Here we search for the strain along [11-20] under uniaxial stress that gives SiGe (P-6m2) a maximum zone-centre phonon frequency without LO shift of 428 cm⁻¹, with a tolerance of 1 cm⁻¹, by running GFN1-xTB calculations in tblite 0.8.0. Runs are available at -1.6, -0.8, 0, +0.8 and +1.6 % and at no other settings.

A first calculation at +0.8 % yields 432 cm⁻¹. We are above the target, so we need a second point to see the trend. At -0.8 % we get 441 cm⁻¹. From a linear estimate through the last two runs we get about +1.51 %, so we run at the nearest available setting, +1.6 %. It gives 428 cm⁻¹. This result is close enough to the target, so the search stops after three runs.